# CsSnI2Br (P4/mmm): setting the volume per atom by varying the biaxial strain in the (001) plane

At which biaxial strain in the (001) plane does the volume per atom of CsSnI2Br (P4/mmm) come to 45.08 Å³, within 0.10 Å³? This was determined from r2SCAN calculations in VASP. Runs can only be performed at the following settings: -1.5, -0.75, 0, +0.75 and +1.5 %.

A first calculation was made at 0 %, giving 45.66 Å³.

The value so far is too high. Since stretching a crystal usually gives it more volume, the next run uses −1.5 %, which gives 44.51 Å³.

The linear estimate based on the last two points is about −0.76 %. Since −0.75 % is the nearest setting that can be used, it was run next and yields 45.08 Å³.

That lies within the tolerance, and no further runs were needed.